In search of the right biaxial strain in the (10-10) plane: the volume per atom of TaNbC (P3m1)

The aim here is to find the biaxial strain in the (10-10) plane at which TaNbC (P3m1) attains a volume per atom of 14.9 Å³, to within 0.1 Å³. The answer comes from calculations with PET-OMat-S, run in UPET 0.3.1. Within this study, a crystal can be computed at 0, +1.5, +3 and +4.5 % only.

At 0 %, the starting point, the calculation returns 14.1 Å³. It is well established that stretching a crystal usually gives it more volume. As the current result was too low, the setting +3 % was the sensible next choice, and it returned 14.7 Å³.

A straight line through the last two runs reaches the target at about +4.0 %. The nearest available setting is +4.5 %, which gives 15.0 Å³. With this result inside the tolerance, the search is complete after three runs.